Calculations with MACE-MPA-0 in MACE were used to determine the strain along [0001] under uniaxial stress at which the volume per atom of MnSnSe3 (R3) reaches 25.19 Å³, within 0.03 Å³. No settings other than -2, -1, 0, +1 and +2 % were considered in the calculations.

The first run, at 0 %, gives 24.85 Å³.

The next run used +2 %, which gave 25.20 Å³. This setting was chosen on the side indicated by physics, since stretching a crystal usually gives it more volume and the preceding value was too low.

The deviation from the target is within the tolerance. The search was therefore closed.